A crystal with a density of states near the Fermi level of 0.28 states/eV per atom within 0.01 states/eV per atom is sought among 8 crystals of two elements. The calculations, performed one candidate at a time, employ r2SCAN+SOC in the unnamed plane-wave code. The crystal structures entering these calculations had been optimized with PBEsol.

For every candidate, the mean atomic mass is available beforehand and is summarized in the table.

| candidate | structure | mean atomic mass (u) |
|---|---|---|
| PtMo | Pmma | 146 |
| GaGe | I-4m2 | 71 |
| Ta2C | R-3m | 125 |
| Al2Sn | P6_222 | 58 |
| YB2 | P6/mmm | 37 |
| Ga3Au | I4/mmm | 102 |
| TaGe | I-4m2 | 127 |
| LuBr2 | fluorite | 112 |

Earlier results for crystals of two elements show that those with a higher mean atomic mass mostly also have a higher density of states near the Fermi level. This tendency guides the choice of candidates.

Calculation of the density of states near the Fermi level of Ga3Au, the first candidate, gives 0.38 states/eV per atom. With the result too high, Al2Sn is selected for its lower mean atomic mass (58 u). Its calculated value is 0.44 states/eV per atom. Contrary to the rule of thumb, Al2Sn moved the result away from the target. Evidently the mean atomic mass does not account for everything, and the search goes on. With the result too high, YB2 is selected for its lower mean atomic mass (37 u). Its calculated value is 0.28 states/eV per atom. Accordingly, this is the crystal in question, and the search ends here.